**Progress on a search of films that contain boron by net spin moment per atom**

Among 11 films that contain boron, we want one with a net spin moment per atom of 0.274 μB, accepting a deviation of up to 0.040 μB. The candidates are run one by one with PBEsol in VASP.

Previous calculations supply the mean nearest-neighbour distance of each candidate. They are summarised in the following table.

| candidate | crystal structure | film | mean nearest-neighbour distance (Å) |
|---|---|---|---|
| FeB4(001) | Pnnm | 7.5 Å | 1.7321 |
| Co2B(101) | I4/mcm | 4.8 Å | 2.0409 |
| MnCoNi2B2(110) | Fmm2 | 7.2 Å | 2.0171 |
| GdB12(001) | Fm-3m | 11.2 Å | 1.7632 |
| V2Cr3B10(11-20) | – | 7 Å, V at the surface | 1.8672 |
| Fe3NiB2(110) | Fmm2 | 5.4 Å | 2.0412 |
| Fe2MoB4(001) | Immm | 18.8 Å | 1.9340 |
| Fe2B(101) | I4/mcm | 8.0 Å | 2.0626 |
| Fe3B10P2(010) | – | 8 Å, P at the surface | 1.7838 |
| Al2Fe5B3(001) | – | 7 Å, Al at the surface | 2.0228 |
| FeNiB2(010) | Pmc2_1 | 7.8 Å | 1.9058 |

Among films that contain boron, a larger mean nearest-neighbour distance has mostly gone together with a larger net spin moment per atom in earlier results. That trend helps decide which candidate to try next.

For the first candidate, V2Cr3B10(11-20), the result is 0.063 μB. The target lies higher, so we went to a crystal with a larger mean nearest-neighbour distance: Fe2MoB4(001), at 1.9340 Å, which gives 0.279 μB. That matches the target of 0.274 μB within the tolerance, and the search ends after two runs.